# The pressure at which Au2S (Pn-3m) attains a chosen band gap

Here the question is at which pressure the band gap of Au2S (Pn-3m) comes to 1.91 eV (within 0.01 eV). Calculations with PBE+D4 in CP2K provide the answer. Structural relaxation was carried out separately, with r2SCAN, ahead of these calculations. Runs are available at 0, 1, 2 and 4 GPa and at no other settings.

The first run, at 0 GPa, gives 2.03 eV. Because the first run was already at a limit of the range and came out too high, the remaining choices all fall on one side. 2 GPa was next in line and produced 1.92 eV. The result falls within the tolerance, so this setting is the one we keep.